### Search for the volume per atom at which C (diamond) reaches a set pressure

I want to find the volume per atom at which C (diamond) has a pressure of 10.7 GPa, within 2.0 GPa. For this, I run BHLYP calculations in VASP. My calculations are restricted to the settings 5.331, 5.445, 5.558 and 5.672 Å³, so I cannot evaluate any value in between.

At 5.331 Å³, the first calculation yields 22.5 GPa.

So far the value is too high. It is known that a smaller volume means a higher pressure. I therefore choose 5.445 Å³ as the next setting and obtain 11.1 GPa. The result lies within the tolerance. I end the search after two runs.